**Adjusting the biaxial strain in the (001) plane to set the minimum direct gap of Zr3HfO8 (Amm2)**

This section asks which biaxial strain in the (001) plane gives Zr3HfO8 (Amm2) a minimum direct gap of 4.168 eV, within 0.040 eV. Each run is a PBEsol calculation in VASP. The choice is restricted to the settings -3, -1.5, 0, +1.5 and +3 %, since runs are possible at these values only.

A first calculation at +3 % yields 3.542 eV. Next came +1.5 %, which gave 3.859 eV. It was chosen because the first run, made at the outermost setting, had produced a value that was too low, leaving only the settings on one side. A straight line through the last two runs reaches the target at about 0.0 %. The nearest available setting is 0 %, which gives 4.183 eV. This is close enough to the target of 4.168 eV, within the tolerance, and the search ends after three runs.